### Finding a crystal with a chosen ionisation energy among films with (110) faces that contain germanium

Which of 13 films with (110) faces that contain germanium has an ionisation energy of 4.2 eV, within 0.1 eV? I calculate the ionisation energy candidate by candidate with r2SCAN in the unnamed plane-wave code. The table below lists the band gap of each candidate, taken from earlier calculations.

\begin{tabular}{lrrr}
\hline
candidate & crystal structure & film & band gap (eV) \\
\hline
GeSn4Te5(110) & I4 & 13.9 Å & 1.010 \\
Cd2Ge2BiAs3(110) & – & 8 Å, Bi at the surface & 0.544 \\
Ga2GeTe(110) & I-42d & 16.8 Å & 0.821 \\
ThGeO4(110) & I4\_1/amd & 12.8 Å & 4.172 \\
GeO2(110) & rutile & 9.4 Å & 2.071 \\
Ge(110) & diamond & 6.1 Å, H-capped & 1.513 \\
TiNiGe(110) & half-Heusler & 9.9 Å & 0.146 \\
In2GeTe(110) & I-42d & 9.0 Å & 1.050 \\
CaMgGe(110) & half-Heusler & 14.4 Å & 0.917 \\
Cd2Ge2As3P(110) & – & 8 Å, P at the surface & 0.885 \\
SiGe(110) & zinc blende & 5.9 Å, H-capped & 1.778 \\
Ca2Ge3O8(110) & C2/m & 5.1 Å & 3.798 \\
CdGeAs2(110) & I-42d & 8.4 Å & 0.815 \\
\hline
\end{tabular}

Earlier results for films with (110) faces that contain germanium show that those with a larger band gap mostly have a higher ionisation energy. I use this to guide the choice of the next candidate.

The first candidate is SiGe(110), which gives 4.8 eV.

Since the result exceeds the target, I choose In2GeTe(110), with a smaller band gap of 1.050 eV. It yields 4.8 eV.

The last value is too high. I continue with Cd2Ge2BiAs3(110), whose band gap of 0.544 eV is smaller, and get 4.6 eV.

With the result above the target, I go to a smaller band gap and calculate TiNiGe(110) (0.146 eV). It gives 4.3 eV.

That matches the target of 4.2 eV within the tolerance, and I stop after four runs.